Worked example: choosing from crystals that contain tellurium by minimum direct gap

The task is to find, among 11 crystals that contain tellurium, a crystal whose minimum direct gap is 2.505 eV within 0.080 eV. Each candidate is calculated in turn with TASK, using GPAW. Before these calculations were made, each structure was relaxed using PBEsol.

Each candidate's mean atomic mass is available in advance, and the values are set out below.

```
candidate	mean atomic mass (u)
ZnTe (wurtzite)	96.5
KLiCdTe2 (I-4m2)	82.7
In2Cu2Te3S (C2)	96.4
Cd2TeSe (P3m1)	107.8
Zn4TeSe3 (P-43m)	78.3
Cd6TeSe3S2 (P31m)	91.9
Ga2Cu2Te3S (C2)	85.2
ZnHgTeSe (Pmm2)	118.1
InCuTe2 (I-42d)	108.4
HgCdTe2 (P3m1)	142.1
Cs2TeI6 (Fm-3m)	128.3
```

Previous results for crystals that contain tellurium suggest that a higher mean atomic mass generally accompanies a smaller minimum direct gap. The choice of candidate is guided by this.

Take ZnHgTeSe first. Its calculated minimum direct gap is 0.844 eV. The target has not been reached, and so the next choice is Zn4TeSe3, with a lower mean atomic mass (78.3 u). This gives 2.532 eV. This is the crystal we were looking for, so the search ends here.